The task is to find, among 14 crystals of three elements, one with an effective hole mass of 0.386 mₑ, within 0.070 mₑ. Candidates are calculated one by one with PBEsol in FLEUR MaX-R8.1. Structure relaxation was done separately, with PBE. We start from earlier calculations of the band gap. The table gives it for every candidate.

| candidate | structure | band gap (eV) |
|---|---|---|
| Sc2AlN3 | Immm | 0.4 |
| TiSiO4 | Cmmm | 1.0 |
| Zn3SeS2 | P3m1 | 1.3 |
| Pb2SeS | Fd-3m | 0.3 |
| Na3LiI4 | P-43m | 3.7 |
| ZrCoP | half-Heusler | 1.3 |
| Li6AsP | P-6m2 | 0.6 |
| AlB3N4 | P3m1 | 3.4 |
| MgSiO3 | R3c | 5.0 |
| LaScO3 | P3m1 | 3.4 |
| Ba4SrO5 | I4/mmm | 2.1 |
| Pb2SeS | Pmm2 | 0.4 |
| Al3InO6 | R3 | 3.4 |
| Al4As3P | P-43m | 1.3 |

Among crystals of three elements, those with a larger band gap mostly have a larger effective hole mass. We use this trend to choose the next candidate.

1. TiSiO4 is calculated first and gives 1.888 mₑ.
2. Above target. We move to a smaller band gap and calculate Pb2SeS (Fd-3m), at 0.3 eV. This gives 0.129 mₑ.
3. The value falls short. A larger band gap should help, so Sc2AlN3 (0.4 eV) is next. It gives 0.387 mₑ.

This crystal is the one we were looking for. The search ends after three runs.